A minimum optical phonon frequency of 39.1 cm⁻¹, within 5.0 cm⁻¹, is the target of this search among 11 crystals of three elements. For each candidate, the minimum optical phonon frequency is obtained from a separate PET-OMAD-S+D3(BJ) calculation in UPET. The following table lists the volume per atom of every candidate, as known from earlier calculations.

```
candidate	volume per atom (Å³)
Al3AsP2 (Imm2)	20.675
Ga5In2P7 (R3m)	20.983
Ca2BrCl3 (P-6m2)	33.089
AlInP2 (P-4m2)	22.164
Mo5Te3Se7 (Cm)	19.957
HfRhAs (half-Heusler)	17.639
InPS4 (I-4)	22.106
ZnCdSe2 (R3m)	24.377
Sc3AlN4 (P4/mmm)	10.280
GaAlSb2 (P-4m2)	27.852
BeSnAs2 (I-42d)	21.171
```

In earlier results for crystals of three elements, the minimum optical phonon frequency is mostly lower when the volume per atom is larger. The selection of candidates is based on this. The calculation of AlInP2 is carried out first and gives 83.8 cm⁻¹. The last result exceeds the target. A candidate with a larger volume per atom is therefore calculated: ZnCdSe2 (24.377 Å³), which yields 38.0 cm⁻¹. With this result inside the tolerance, the crystal is identified as the one sought, after two runs.